Among 8 crystals that contain sodium, we seek one whose maximum zone-centre phonon frequency without LO shift is 336.35 cm⁻¹, to within 20.00 cm⁻¹. Each candidate is calculated in turn with PBE, using GPAW. For each candidate, the mean nearest-neighbour distance has already been calculated. The table gives these values.

| candidate | structure | mean nearest-neighbour distance (Å) |
|---|---|---|
| KNa2PS4 | I-42m | 2.4130 |
| NaAgTe | P4/nmm | 3.0269 |
| NaLiTe2 | P6_3/mmc | 2.9792 |
| CsNaTa2O6 | P4/mmm | 2.1770 |
| KNa2SbBr6 | P4/m | 2.9438 |
| NaCuCl2 | P4/mmm | 2.6798 |
| NaBiBr2F2 | P4mm | 2.6715 |
| NaFeN | P6_3mc | 2.0711 |

Among crystals that contain sodium, a larger mean nearest-neighbour distance has mostly gone together with a lower maximum zone-centre phonon frequency without LO shift in earlier results. We use this tendency to choose among the candidates.

The search starts at NaCuCl2, whose calculated maximum zone-centre phonon frequency without LO shift is 256.85 cm⁻¹. Since the value is too low, the next candidate should have a smaller mean nearest-neighbour distance. We choose NaBiBr2F2 (2.6715 Å), which gives 281.59 cm⁻¹. The result falls short of the target. We therefore turn to KNa2PS4, whose mean nearest-neighbour distance is smaller at 2.4130 Å, and obtain 516.54 cm⁻¹. Let us summarize the search. Following its rule and the results gathered, one expects the desired crystal to have a mean nearest-neighbour distance no lower than 2.4130 Å and no higher than 2.6715 Å. Inspection of the remaining candidates shows that none has a mean nearest-neighbour distance in this interval, so the search yields no crystal. For comparison, NaBiBr2F2 gave the closest value, 281.59 cm⁻¹, over the three runs carried out.